### Sheets that contain tantalum with a prescribed work function

Among 15 sheets that contain tantalum, we look for one with a work function of 5.165 eV, to within 0.050 eV. Candidates are calculated one after another with LDA in SIESTA 5.4.2. From earlier calculations, the mean nearest-neighbour distance of every candidate is known. The values are:

```
candidate                   form  mean nearest-neighbour distance (Å)
TaMoSe3S            single layer                               2.4685
TaSnSe4                 2 layers                               2.5874
ZrTaSe4             single layer                               2.6006
HfTaSn2S8           single layer                               2.4954
TaS2       turned 180°, S over S                               2.4451
TaSe2                   3 layers                               2.5806
Ta2PbS6             single layer                               2.4941
Ta2PdS6             single layer                               2.3842
TaMoSe4                 2 layers                               2.5504
TaSnS4                  2 layers                               2.4569
TaPtSeS3            single layer                               2.4138
TaNbO4              single layer                               2.0138
TaMoS4                  2 layers                               2.4057
HfTaSe4             single layer                               2.5966
TaWS4               single layer                               2.4071
```

Earlier results for sheets that contain tantalum show that those with a larger mean nearest-neighbour distance mostly have a smaller work function. This guides the choice of the next candidate.

TaSnSe4 is calculated first and gives 5.619 eV. Since the value exceeds the target, we move to a larger mean nearest-neighbour distance and take ZrTaSe4, whose mean nearest-neighbour distance is 2.6006 Å. The result is 5.200 eV. This crystal meets the target 5.165 eV within the tolerance, so it is the one sought. The search ends after two runs.